### Searching crystals that contain aluminium for a target shear modulus

The goal is a shear modulus of 19.01 GPa, within 2.00 GPa, found among 13 crystals that contain aluminium. The shear modulus of each candidate is calculated in turn with SevenNet-l3i5 in SevenNet. From earlier calculations, we already know the volume per atom of every candidate. The table lists them.

\begin{tabular}{lr}
\hline
candidate & volume per atom (Å³) \\
\hline
Al2CuSe4 (spinel) & 20.96 \\
Al5Ni2Cu2Pt (P3m1) & 14.42 \\
AlGaCu2O4 (P2/c) & 10.76 \\
AlIn3O6 (Cm) & 12.79 \\
Al7Co4Rh (Pmmm) & 14.96 \\
Hf8Al4CN3 (P-3m1) & 16.30 \\
Sc3AlN4 (Pm) & 12.76 \\
ZnAlInO4 (Imma) & 11.52 \\
GaAlN2 (P3m1) & 11.17 \\
Y2AlGaO6 (P-6m2) & 12.45 \\
Al2Cu3S6 (R3) & 19.68 \\
Al2SnPbO6 (P-3m1) & 12.49 \\
Ti2AlCu (Pmmm) & 15.13 \\
\hline
\end{tabular}

We can use a trend seen before in crystals that contain aluminium: a larger volume per atom mostly comes with a lower shear modulus. It points to the next candidate. For Hf8Al4CN3, the first candidate, the calculation gives 62.48 GPa. Since the result is too high, we turn to Al2CuSe4, which has a larger volume per atom (20.96 Å³). It gives 20.93 GPa. Found it after two runs. The search ends.